### Screening crystals that contain tin for a target effective electron mass

This memo reports a search among 15 crystals that contain tin for one with an effective electron mass of 0.13 mₑ, to within 0.03 mₑ. Candidates are calculated one after another with AM05 using VASP 6.6.1.

Known values of the band gap, from earlier calculations, are as follows.

```
candidate        structure  band gap (eV)
ZrHfSn2O6              R3m          2.735
Be2SiSnN4             Ama2          2.226
Cs4Sn4Br5Cl7            Pm          2.562
Ca2ZrSnO6           P4/mmm          2.794
HfSnO4                Pmma          2.945
HfSnC2               P-4m2          0.548
HfSnSO2             P4/mmm          0.664
ZrGeSn2O8             Pmm2          0.863
SnO2                P6_222          1.990
SiSnC2                P3m1          1.071
Ba2ZrSnO6           P4/mmm          2.342
Si10GeSn                Cm          0.383
ThPdSn        half-Heusler          0.353
Sn3N4                 P31c          0.336
ThPtSn        half-Heusler          0.713
```

Earlier results for crystals that contain tin show that those with a larger band gap mostly have a larger effective electron mass. This guides the choice of candidates.

A first calculation for HfSnC2 returns 0.30 mₑ. With the result too high, the search moves to Sn3N4, whose band gap is 0.336 eV, a smaller value. It yields 0.10 mₑ. This is the crystal the search was looking for, so it ends here.